The study seeks the strain along [110] under uniaxial stress at which InS (I4/mcm) has a volume per atom of 24.644 Å³, within 0.010 Å³. We run PBEsol in SIESTA to find it. Runs are available at 0, +0.75, +1.5 and +2.25 % and at no other setting.

Our first run uses 0 % and returns 24.390 Å³.

It is known that stretching a crystal usually gives it more volume. As the present result is too low, the search continues with +0.75 % and finds 24.474 Å³.

Drawing a straight line through the last two results places the target near +2.27 %. We take +2.25 %, the nearest setting we can use, and obtain 24.643 Å³.

The value is close enough to the target, so the search concludes after three runs.